For NaMnO2 (P-1), we ask which biaxial strain in the (001) plane gives a volume per atom of 10.538 Å³, with a tolerance of 0.030 Å³, and answer it with PBEsol runs in Quantum ESPRESSO. Runs can be performed at -3.6, -2.4, -1.2 and 0 %, but not at any intermediate setting.

A first run at 0 % gives 10.732 Å³.

So far the value is too high. We know that stretching a crystal usually gives it more volume, so the search continues with -1.2 % and obtains 10.552 Å³. The result falls within the tolerance, and no further runs are needed.